# Finding the biaxial strain in the (0001) plane that gives CaLi4MgSi2 (R3m) a chosen mean nearest-neighbour distance

At what biaxial strain in the (0001) plane does the mean nearest-neighbour distance of CaLi4MgSi2 (R3m) reach 2.7468 Å, within 0.0070 Å? Calculations with PBEsol in VASP answer this. Runs are possible only at -2, -1, 0, +1 and +2 %.

At 0 %, the result is 2.6583 Å. The result is too low, and stretching a crystal usually moves its atoms apart. So +1 % is the next setting. It yields 2.6973 Å. A straight line through the last two results points to +2.3 %. The nearest setting we can use is +2 %. It gives 2.7472 Å. That is within the tolerance, so no further run is needed. Total: three runs.